Calculations with PBE in VASP 6.6.1 are carried out at several values of the biaxial strain in the (001) plane until the volume per atom of BaZrSb6 (C2/m) lies within 0.1 Å³ of 33.0 Å³. The settings open to calculation are restricted to -2.4, -1.2, 0, +1.2 and +2.4 %.

Starting at 0 %, one obtains 32.4 Å³. The value so far is too low. Since stretching a crystal usually gives it more volume, the next setting is +1.2 %, which gives 32.7 Å³.

From the last two runs, a linear estimate puts the target at about +2.4 %. At +2.4 %, the nearest setting to this, the result is 33.0 Å³. That result lies within the tolerance, and the search is complete.